Among 10 crystals that contain aluminium, we seek one with a band gap of 0.43 eV within 0.10 eV. The calculations use rev-vdW-DF2 as implemented in Quantum ESPRESSO, one candidate at a time. All structures had been relaxed with PBEsol before these calculations.

The following table gives the known mean atomic mass for all candidates.

```
candidate	mean atomic mass (u)
Sc2Al2InN5 (R3m)	32.87
AlIn2As2P (Imm2)	72.91
ScAlN2 (R3m)	24.99
GaAlN2 (R3m)	31.18
Al4Ga2As5P (P3m1)	54.41
AlInP2 (P-4m2)	50.94
Al3As2P (P3m1)	43.63
AlIn2SbAs2 (Imm2)	88.04
AlGaH6 (Imma)	12.84
AlGaSbN (P3m1)	58.12
```

Previous results on crystals that contain aluminium indicate that the band gap is mostly smaller where the mean atomic mass is higher. The search relies on this trend.

The first candidate is ScAlN2. Its band gap comes out as 3.00 eV. This exceeds the target. The next candidate has a higher mean atomic mass. We choose AlIn2As2P, with 72.91 u, which yields 0.45 eV. This crystal is therefore the one sought, and the search ends.